### Screening crystals of space group P-6m2 for a target mean nearest-neighbour distance

The search covers 16 crystals of space group P-6m2 for a mean nearest-neighbour distance of 2.39 Å, within 0.03 Å. Each candidate is run separately with PBEsol in VASP. Already known for all candidates is the mean atomic mass:

| candidate | mean atomic mass (u) |
|---|---|
| LaCeCu2Sn2 | 107.26 |
| SrCaPt2O6 | 61.39 |
| Lu2GaInO6 | 63.05 |
| NiRu5 | 94.01 |
| Nd2NiSi3 | 71.90 |
| TiW2CN2 | 75.93 |
| Ba2Cu2AsP | 84.61 |
| Na6PN | 22.87 |
| YGaFe3Bi | 89.19 |
| NiAg9 | 102.95 |
| Mn4HgPb | 104.59 |
| ZrCo6SiGe5 | 64.31 |
| LaZnGa | 91.34 |
| ZrTiWC | 83.74 |
| Al3Rh | 45.96 |
| LaAgF4 | 53.80 |

Among crystals of space group P-6m2, those whose mean atomic mass is higher have mostly shown a larger mean nearest-neighbour distance in earlier results. The search uses this as a guide. First candidate: NiRu5, with a mean nearest-neighbour distance of 2.58 Å. The result is too high. Next comes Nd2NiSi3, whose mean atomic mass is lower (71.90 u). It gives 2.56 Å. This is too high. The next candidate should have a lower mean atomic mass. LaAgF4, at 53.80 u, gives 2.37 Å. This crystal is the one the search was looking for.